Target band gap for NaLiTaNbO6 (R3): a search over the biaxial strain in the (0001) plane

The aim here is to find the biaxial strain in the (0001) plane that gives NaLiTaNbO6 (R3) a band gap of 3.172 eV within 0.010 eV. All calculations were done with PBE in VASP 6.6.1. Only 0, +1.2, +2.4 and +3.6 % can be used as settings.

I started at 0 %, which gives 3.236 eV.
First run: an extreme setting, and the value is too high. There is nothing further out in that direction, so the search moves the other way. +2.4 % gives 3.106 eV.
A linear estimate from the last two points gives about +1.2 %, so I chose the nearest available setting, +1.2 %. This yields 3.175 eV.
The value is within the tolerance, so the search was complete after three runs.

All runs discussed above are listed in the table that follows, from first to last.

| strain (%) | band gap (eV) |
|---|---|
| 0 | 3.236 |
| 2.4 | 3.106 |
| 1.2 | 3.175 |